To find a minimum direct gap of 1.052 eV, within 0.040 eV, among 8 crystals that contain copper, we calculate the minimum direct gap of single candidates in turn, with SCAN0 in VASP 6.6.1. The atomic positions and cell shapes come from an earlier relaxation with r2SCAN.

Each candidate's mean atomic mass is already available. The table below collects these values.

| candidate | structure | mean atomic mass (u) |
|---|---|---|
| CdCu4HgSn2Te8 | Amm2 | 114.1 |
| Cu2HgSnSe4 | I-4 | 95.3 |
| Cu2AgSbS4 | I-42m | 60.6 |
| CdCu2SnSe4 | I-4 | 84.3 |
| NaCu2SbS4 | I-42m | 50.0 |
| LiCu2SbS4 | I-42m | 48.0 |
| Cu2ZnSnSe4 | I-4 | 78.4 |
| CuCSN | P6_3mc | 30.4 |

A useful guide comes from earlier results for crystals that contain copper. Those with a higher mean atomic mass mostly have a smaller minimum direct gap, so we pick candidates with this in mind.

We begin with CuCSN, for which the calculation gives 4.481 eV.

This is too high, so we turn to a crystal with a higher mean atomic mass: CdCu4HgSn2Te8, whose mean atomic mass is 114.1 u. It gives 1.072 eV.

This is the crystal we were looking for, and the search ends here after two runs.